### Search for a chosen electron affinity among films with (11-20) faces that contain selenium

The search looks among 11 films with (11-20) faces that contain selenium for one with an electron affinity of 4.32 eV, within 0.04 eV. Each candidate is calculated in turn with PBE in CP2K. The calculations used structures relaxed beforehand with PBEsol. The following table shows the band gap for each candidate, taken from earlier calculations.

```
candidate          crystal structure                    film  band gap (eV)
MnHgSeS(11-20)                  P3m1                   8.3 Å           0.38
Zn4CdSe5(11-20)                  R3m                   6.1 Å           1.94
Cd5Te2SeS2(11-20)                R3m                   6.5 Å           1.59
Cd5Se2S3(11-20)                  R3m                   8.4 Å           1.63
Y4TeSeC2(11-20)                    –  7 Å, Te at the surface           0.70
ScInSe3(11-20)              P6_3/mmc                   4.3 Å           1.48
Zn5Se2S3(11-20)                  R3m                   7.7 Å           2.46
ZnCdSeS(11-20)                  P3m1                   4.0 Å           2.58
MgSe(11-20)                 wurtzite                   8.4 Å           2.83
Ge2SnTe2Se(11-20)               P3m1                   8.3 Å           0.66
Ge2TeSe(11-20)                   R3m                  10.1 Å           0.58
```

For films with (11-20) faces that contain selenium, earlier results link a larger band gap with a smaller electron affinity in most cases. The choice of the next candidate followed this rule.

The first candidate is Cd5Se2S3(11-20). Its electron affinity is 4.25 eV. This is too low. A crystal with a smaller band gap is next. This is ScInSe3(11-20), with a band gap of 1.48 eV. It gives 4.20 eV. For ScInSe3(11-20), the value went the wrong way. So the band gap alone does not decide the result. The search goes on. Since the result is too low, we turn to Ge2SnTe2Se(11-20), which has a smaller band gap (0.66 eV). It gives 3.98 eV. Ge2SnTe2Se(11-20) does not follow the rule of thumb. Its result lies further from the target. Other factors besides the band gap play a part. The search continues. Since the result was below the target, we moved to a smaller band gap and took MnHgSeS(11-20) (0.38 eV), which gave 4.60 eV. From the last two results, a linear estimate gives a band gap of about 0.51 eV. The next candidate is Ge2TeSe(11-20), with 0.58 eV. It gives 4.30 eV. The crystal meets the condition. The search took five runs.